Finding a match for a specified band gap among films with (11-20) faces

The goal was to identify which of 13 films with (11-20) faces has a band gap of 1.28 eV to within 0.20 eV. For this purpose, the band gap was calculated with r2SCAN+D3(BJ)-ATM in the unnamed code, one candidate after another.

Values of the mean nearest-neighbour distance for all candidates are available from earlier calculations and are listed below.

```
candidate         crystal structure    film  mean nearest-neighbour distance (Å)
LaAlO3(11-20)                  R-3c  10.7 Å                                1.968
BP(11-20)                      R-3m   4.8 Å                                1.792
ZnAlPS(11-20)                   R3m  17.2 Å                                2.300
MgZn2O3(11-20)                 P3m1   6.5 Å                                1.896
RbBrO3(11-20)                   R3m   6.1 Å                                1.903
AlGaInP3(11-20)                P3m1   5.9 Å                                2.364
Sc6TeO12(11-20)                 R-3   9.2 Å                                1.962
In4CdSb4S(11-20)                R3m   9.1 Å                                2.713
CsCd4P3(11-20)                 R-3m   4.3 Å                                2.638
KCaCO3F(11-20)                P-6m2  10.3 Å                                1.762
Ga2SbAs(11-20)                 P3m1   4.2 Å                                2.444
LiTaO3(11-20)                   R3c   5.2 Å                                1.859
HfAl(11-20)                 WC type  10.7 Å                                2.846
```

Among films with (11-20) faces, earlier results indicate that a larger mean nearest-neighbour distance is mostly accompanied by a smaller band gap. This relation was used to select the next candidate.

The search started with Ga2SbAs(11-20), whose band gap comes out as 1.75 eV. As the value lies above the target, the search continued with CsCd4P3(11-20), which has a larger mean nearest-neighbour distance of 2.638 Å and gives 1.38 eV. The crystal thus meets the target of 1.28 eV within the tolerance and is the one the search was aimed at.